Target surface energy in films with (10-10) faces: a candidate search

A surface energy of 0.4 J/m², with a tolerance of 0.1 J/m², is to be found among 9 films with (10-10) faces. Each candidate is calculated separately with EAM in LAMMPS. Earlier calculations provide mean nearest-neighbour distance for all candidates, as summarised below.

| candidate | crystal structure | film | mean nearest-neighbour distance (Å) |
|---|---|---|---|
| AgAu(10-10) | R-3m | 6.8 Å | 2.7684 |
| NiPt(10-10) | R-3m | 6.2 Å | 2.4958 |
| Al3Cu(10-10) | P-3m1 | 9.7 Å | 2.5626 |
| NiPd(10-10) | R-3m | 5.4 Å | 2.5303 |
| CuPt(10-10) | R-3m | 3.9 Å | 2.5285 |
| Al(10-10) | hcp | 12.4 Å | 2.7387 |
| TiAl(10-10) | P-3m1 | 10.2 Å | 2.7862 |
| Cu2Ag(10-10) | P-3m1 | 4.7 Å | 2.5274 |
| Mg(10-10) | hcp | 5.5 Å | 3.1012 |

For films with (10-10) faces, earlier results show that a larger mean nearest-neighbour distance mostly goes with a lower surface energy. This was used to guide the choice.

A first calculation for TiAl(10-10) yields 1.1 J/m². Too high a value is obtained, so the search moves to a larger mean nearest-neighbour distance. Mg(10-10), at 3.1012 Å, gives 0.4 J/m². The result lies within tolerance, so this is the crystal being searched for.